Calculations at the PBE+D3(BJ) level in VASP are used here to find, one by one, which of 12 crystals that contain tungsten has a mean nearest-neighbour distance of 2.670 Å, within 0.010 Å.

For all candidates the mean atomic mass is known in advance, as the table shows.

```
candidate,structure,mean atomic mass (u)
W2Te3Se,P-3m1,138.2
W3MoTe2Se6,P3m1,114.7
NbWTeS3,P-6m2,83.4
VWMo2Te8,Pm,120.6
ReW2MoTe8,Pm,139.2
W2MoTeS5,Cm,83.5
W4Se7S,P3m1,110.0
VW3S8,Imm2,71.6
WMo3Se4S4,Pm,76.3
VWSe3S,P3m1,84.0
ZrW2S6,P3m1,72.4
RuWAs2Cl2,P-6m2,84.3
```

Guiding the choice is a rule from earlier results for crystals that contain tungsten: a higher mean atomic mass mostly comes with a larger mean nearest-neighbour distance. The search begins with VW3S8, which gives 2.381 Å. Too low. Next is W2Te3Se, whose mean atomic mass of 138.2 u is higher, with a result of 2.665 Å. This crystal is the one that was looked for, and the search ends here.